Using MACE-MPA-0+D3(BJ) in MACE, runs on InSe (R3m) are made at several values of share of Se replaced by S until the lattice parameter a comes to 3.9174 Å, within 0.0080 Å. No settings other than 0, 25, 50, 75 and 100 % could be computed in this series.

Starting at 25 %, the calculation yielded 3.9939 Å. The value exceeds the target, and one run alone does not indicate the direction. A second run at 50 % gave 3.9567 Å. A linear estimate from the last two results places the target near 76 %. The run at 75 %, the closest setting available, gave 3.9127 Å. The target is thus met within the tolerance, and the search concludes.